## Finding the share of Cu replaced by Al that gives Cu (fcc) a chosen mean nearest-neighbour distance

Here we want to know what share of Cu replaced by Al brings the mean nearest-neighbour distance of Cu (fcc) to 2.834 Å, within a tolerance of 0.020 Å. Each step is a calculation with PBEsol using VASP. Keep in mind that runs can only be done at the following settings: 0, 25, 50, 75 and 100 %.

To begin, a run at 75 % yields 2.753 Å. Too low so far. One run is not enough to tell the direction, so the next calculation is at 50 %, giving 2.578 Å. That moved away from the target. We therefore switch to the other side and try 100 %, which gives 2.841 Å. Since this lies within the tolerance, no further runs are needed. An interpolation between the runs suggests that exactly 2.834 Å lies at about 98.0 %.